# Identification of a crystal with the required density among crystals that contain zinc

From 16 crystals that contain zinc, a crystal with a density of 4.311 g/cm³, within 0.200 g/cm³, is to be found. Candidates are calculated singly with r2SCAN in VASP. The mean atomic mass, already known for each candidate, is listed below.

| candidate | structure | mean atomic mass (u) |
|---|---|---|
| ZnCdHgS3 | Cm | 79.09 |
| MgZnGeSb2 | P-6m2 | 81.17 |
| Zn2CdHgTe2Se2 | Cmm2 | 107.11 |
| Mg3Zn2Hg3S8 | C2/m | 66.37 |
| Zn2BeHg3Te6 | Cm | 125.60 |
| Zn3Al2S6 | R3 | 40.22 |
| ZnCu2GeS4 | Ama2 | 49.17 |
| ZnCu2 | I4/mmm | 64.16 |
| ZnTe | rock salt | 96.49 |
| MgZn5O6 | P3m1 | 37.27 |
| Mg3Zn4CdO8 | Pm | 35.93 |
| SrZnO2 | R-3m | 46.25 |
| ZnCd6Te6Se | Cm | 113.17 |
| Zn2HgO3 | P3m1 | 63.22 |
| Zn3Se2S | Cmc2_1 | 64.36 |
| Mg2ZnAs2P4 | P-42m | 43.08 |

In choosing among the candidates, use is made of the observation that, for crystals that contain zinc, a higher mean atomic mass mostly goes with a higher density. The search starts with Zn2CdHgTe2Se2, for which 6.186 g/cm³ is obtained. The result is too high. Mg3Zn2Hg3S8, whose mean atomic mass is lower at 66.37 u, follows and gives 5.330 g/cm³. This is too high, so a crystal with a lower mean atomic mass is taken next: SrZnO2, with 46.25 u. It gives 4.066 g/cm³. A straight line through the last two points meets the target at a mean atomic mass of about 50.15 u. The nearest remaining crystal is ZnCu2GeS4 (49.17 u), which gives 4.330 g/cm³. The crystal sought is thus identified after four runs.